One at a time, 12 crystals that contain gallium are calculated with PBEsol in ABINIT until one has a formation energy of -0.391 eV/atom, within 0.020 eV/atom. Earlier calculations give the volume per atom of each candidate, as listed below.

```
candidate           volume per atom (Å³)
GaSb (zinc blende)                 28.58
Ga3P2N (P3m1)                      17.11
AlGaPN (Pmc2_1)                    15.01
GaIn2As2P (I-4m2)                  25.38
Ga5Sb2P3 (R3m)                     23.37
GaSbP2 (R3m)                       25.28
SrGaCuP2 (I-4m2)                   18.65
LiGaO2 (Imma)                       8.53
LuGaAsP (Pmm2)                     25.50
Ga3SbP4 (I-42m)                    22.26
AlGa5P6 (Cm)                       20.21
GaInTe5 (I-4)                      31.69
```

Earlier results suggest a rule for crystals that contain gallium. Those with a larger volume per atom mostly show a higher formation energy, and the next candidate is picked accordingly. The search starts with LiGaO2, whose formation energy comes out at -1.953 eV/atom. Too low. The next candidate should have a larger volume per atom, so GaSb (28.58 Å³) is tried. It gives -0.124 eV/atom. A straight line through the last two results puts the target at a volume per atom of about 25.65 Å³. Of those left, LuGaAsP comes nearest (25.50 Å³) and gives -0.481 eV/atom. The search has come to an end with no match for -0.391 eV/atom. Judging by the results and the rule behind the search, the volume per atom ought to be between 25.50 Å³ and 28.58 Å³. None of the untried candidates sits in that band. Of those tried, LuGaAsP was nearest, with -0.481 eV/atom.